**Screening of crystals of four elements by maximum zone-centre phonon frequency without LO shift**

Of 12 crystals of four elements, the one whose maximum zone-centre phonon frequency without LO shift equals 703.25 cm⁻¹ to within 20.00 cm⁻¹ is to be identified. Calculations are done singly, with PBEsol using VASP.

For each candidate, the bulk modulus is available from earlier work and is summarised here.

```
candidate               bulk modulus (GPa)
MgAlInO4 (R3m)                         167
HfGe2SnO8 (Cmmm)                       220
Sc2SeSO (P6_3mc)                        96
HfSi3Ge2N8 (C2)                        186
Li2NbBiO6 (R-3)                        128
Ga2In2Sb3As (Pmm2)                      50
ZrHfGe2O8 (P-4m2)                      184
AlAgAs2P2 (C2)                          58
Cs2TiAg2Se4 (P4_2/mcm)                  26
HfTi2CN2 (P3m1)                        277
In2BSbAs2 (Imm2)                        64
Ga3SbAsP (P3m1)                         65
```

For crystals of four elements, previous results indicate that the maximum zone-centre phonon frequency without LO shift is mostly higher when the bulk modulus is higher. This is used to order the candidates. For ZrHfGe2O8, the first candidate, the calculation gave 737.80 cm⁻¹. The result exceeds the target. The next candidate is therefore MgAlInO4, whose bulk modulus is lower at 167 GPa. Its result was 704.44 cm⁻¹. This identifies the crystal in question, and no further candidates were examined.